# Finding the share of Al replaced by Ga at which AlInAs2 (P-4m2) reaches a given lattice parameter c

The aim was to find the share of Al replaced by Ga at which the lattice parameter c of AlInAs2 (P-4m2) reached 5.889 Å, within 0.002 Å. Calculations with PBEsol in GPAW were used to answer this. Calculations could be carried out only at 0, 25, 50, 75 and 100 %.

At 0 %, the first run gave 5.873 Å.

A value that was too low came from the first run, which had used the setting at the end of the range. The search therefore continued with 25 % on the only side left, and this run gave 5.883 Å.

A linear estimate from the last two runs put the target at about 40 %, so the next run was made at the nearest available setting, 50 %. It gave 5.893 Å.

Between the neighbouring settings 25 % and 50 % the result crossed the target of 5.889 Å, but neither setting gave a value within the tolerance, so no setting was found. The closest was 50 % at 5.893 Å. On a straight line between the two results, the target was reached at about 40 %.

The complete set of runs, in the order they were submitted, is given in the table that follows.

```json
[
  {"share replaced (%)": 0, "c (Å)": 5.873},
  {"share replaced (%)": 25, "c (Å)": 5.883},
  {"share replaced (%)": 50, "c (Å)": 5.893}
]
```